The question is at which pressure the volume per atom of WMo (R-3m) reaches 15.773 Å³, within 0.060 Å³. We answer it with PBE calculations in VASP 6.6.1. Runs exist for 0, 3, 6 and 12 GPa. Those are the only settings we can pick from.

At 0 GPa, the first calculation comes out at 16.305 Å³. The value so far is too high. We know that pressure lowers the volume per atom, so the next setting should lie on the side that corrects this. That points to 6 GPa, which gives 15.954 Å³. A linear estimate from the last two points puts the target near 9.1 GPa. So we go to 12 GPa, the closest available setting, and get 15.639 Å³. Here we run out of settings. The target, 15.773 Å³, falls between the results for 6 GPa and 12 GPa, which sit next to each other in the list, yet both miss the tolerance. The nearest is 12 GPa with 15.639 Å³, and a linear estimate between them puts the target at roughly 9.4 GPa.